Using PBE+D4 in CP2K, we calculate the minimum direct gap of 9 crystals of space group P3m1 one at a time until one lies within 0.050 eV of 1.645 eV. All structures had been relaxed beforehand with PBEsol. The mean atomic mass of every candidate is already known and is listed below.

```
candidate   mean atomic mass (u)
GaAl3N4                       26
MgZnCd2O4                     47
Zn2SeS                        60
MgZnCd2S4                     55
Mg3Zn5SeS7                    44
InAlN2                        42
MgZnCd2Se4                    79
Ga3AlN4                       37
Al3Ga2InN6                    35
```

Among crystals of space group P3m1, a higher mean atomic mass has mostly gone with a smaller minimum direct gap in earlier results. The search uses this to choose candidates. The first candidate is GaAl3N4. Its minimum direct gap comes out as 3.435 eV. Since the value is above the target, the next choice is Zn2SeS, whose mean atomic mass is higher at 60 u. The result is 1.542 eV. A straight line through the last two results puts the target at a mean atomic mass of about 58 u. Of those left, MgZnCd2S4 comes nearest (55 u), and it gives 1.649 eV. The result for MgZnCd2S4 is 1.649 eV. This meets the target, and the search is complete.